Calculations with r2SCAN in the unnamed code, made for one candidate at a time, are used to identify which of 9 crystals that contain fluorine has a maximum zone-centre phonon frequency without LO shift of 519.3 cm⁻¹, within 9.0 cm⁻¹. Each candidate's volume per atom, from earlier calculations, appears in the table below.

| candidate | volume per atom (Å³) |
|---|---|
| Li2PbF6 (P321) | 11.813 |
| CaF2 (rutile) | 15.836 |
| Li2SiF6 (P321) | 9.635 |
| CaF2 (Pnnm) | 15.832 |
| Li2GeF6 (P321) | 10.264 |
| CaF2 (fluorite) | 13.410 |
| CaF2 (Pnma) | 12.268 |
| Li2SnF6 (P321) | 11.281 |
| Li2HfF6 (P-31m) | 10.860 |

Earlier results for crystals that contain fluorine show that those with a larger volume per atom mostly have a lower maximum zone-centre phonon frequency without LO shift, and this guides the choice.

Calculation begins with Li2SiF6, which gives 802.9 cm⁻¹.

Too high a result leads to CaF2 (fluorite), a candidate with a larger volume per atom (13.410 Å³). The calculation gives 328.4 cm⁻¹.

From a straight line through the two latest points, a volume per atom of about 11.891 Å³ is expected to meet the target. Next comes Li2PbF6, whose volume per atom of 11.813 Å³ is the closest available, with a result of 539.0 cm⁻¹.

Joining the last two results by a straight line gives a volume per atom of roughly 11.962 Å³ for the target. With a volume per atom of 12.268 Å³, CaF2 (Pnma) is the closest of those left, and its result is 426.4 cm⁻¹.

The search ended without a match. Based on the results gathered and the rule that guided the search, the wanted crystal was expected to have a volume per atom between 11.813 Å³ and 12.268 Å³, yet none of the untried candidates fell within that range. The closest result was that of Li2PbF6, at 539.0 cm⁻¹.